We want a crystal among 15 crystals that contain silicon whose density is 9.3 g/cm³ to within 0.2 g/cm³. Each candidate is calculated separately with rev-vdW-DF2 in CP2K 2026.2. The following table gives the mean atomic mass, already known, for each candidate.

| candidate | mean atomic mass (u) |
|---|---|
| Si2GeO6 (C2) | 25.0 |
| Ti5Pt3Si8 (Pm) | 65.6 |
| TiTaSi4 (F222) | 56.9 |
| VPtSiGe (Pm) | 86.7 |
| Si3Ge2Pb3C4 (P3m1) | 74.9 |
| Si3GeSnC (Cm) | 47.9 |
| Si3Ge (P3m1) | 39.2 |
| ZrHfPdSi (Pm) | 101.1 |
| TaNbW2Si5 (Cm) | 86.9 |
| TaV4Si3 (I4/mcm) | 58.6 |
| TaSiC2 (R3m) | 58.3 |
| NbVWSi6 (Fmm2) | 55.1 |
| Si5Ge3PbC3 (P3m1) | 50.1 |
| TiTaSi (P-62m) | 85.6 |
| Si4GePb2C5 (P3m1) | 55.0 |

Among crystals that contain silicon, a higher mean atomic mass has mostly gone with a higher density in earlier results, and the search uses this. The first calculation, for Ti5Pt3Si8, gives a density of 7.2 g/cm³. To raise the value, the next choice has a higher mean atomic mass: TiTaSi, with 85.6 u, giving 9.0 g/cm³. A straight line through the two latest results reaches the target at a mean atomic mass near 88.9 u. TaNbW2Si5 has the closest mean atomic mass of the remaining crystals, 86.9 u, and yields 9.6 g/cm³. Since the value exceeds the target, we pick VPtSiGe, with a lower mean atomic mass of 86.7 u. Its result is 9.3 g/cm³. This crystal is the one that was looked for, so the search ends after four runs.